### Setting the pressure to reach a chosen density in HfNiSn (half-Heusler)

The aim is to find the pressure that gives HfNiSn (half-Heusler) a density of 11.4 g/cm³, to within 0.1 g/cm³. We run calculations with r2SCAN in VASP to find it. Only the following settings are possible for the runs: 0, 4, 8 and 12 GPa.

At 0 GPa, the first run gives 10.6 g/cm³. The result was too low, so the setting had to change. From physics, pressure raises the density. This points to 4 GPa, which gave 10.9 g/cm³. A straight line through the last two runs reaches the target at about 10.7 GPa. The nearest setting we can use is 12 GPa. It gives 11.4 g/cm³. This is within the tolerance of the target, so the search ends.